# A search among crystals that contain nitrogen for a prescribed density

The question addressed here is which of 8 crystals that contain nitrogen has a density of 11.71 g/cm³, within 0.10 g/cm³. The density is calculated with r2SCAN in the unnamed plane-wave code, one candidate at a time.

The known mean atomic masses of the candidates are listed in the table below.

```
candidate         mean atomic mass (u)
Mg2InN (R-3m)                    44.36
HC2N3 (Cmc2_1)                   11.18
Hf2NbN (Cmmm)                   115.97
ScGa5N6 (P3m1)                   39.80
ZrIn3N4 (Pm-3m)                  61.46
Zr2Ti3MoN6 (Cm)                  42.17
Al2GaInN4 (Aem2)                 36.82
ScVN2 (R-3m)                     30.98
```

In earlier results for crystals that contain nitrogen, the mean atomic mass and the density mostly rise together: a higher mean atomic mass goes with a higher density. This is used to select candidates.

1. The first candidate is ZrIn3N4, whose density comes out as 7.95 g/cm³.
2. The result lies below the target. Moving to a higher mean atomic mass, the next candidate is Hf2NbN, at 115.97 u, and it gives 11.73 g/cm³.

This crystal is the one looked for, and no further candidates need to be examined.